The aim is to find the share of Te replaced by S that gives CdTe (zinc blende) a Young's modulus of 36.3 GPa, within 0.6 GPa. This is worked out with a series of calculations using PBE in GPAW. Results can be obtained for 0, 25, 50, 75 and 100 % and nothing in between.

The first run, at 75 %, gives 44.0 GPa. It is too high so far, but one run alone cannot tell us which way to move. A second run at 25 % gives 38.3 GPa. On a straight line through the last two points, the target sits at about 7 %. The closest setting available is 0 %, with a result of 36.7 GPa. With this result inside the tolerance, the search is complete after three runs.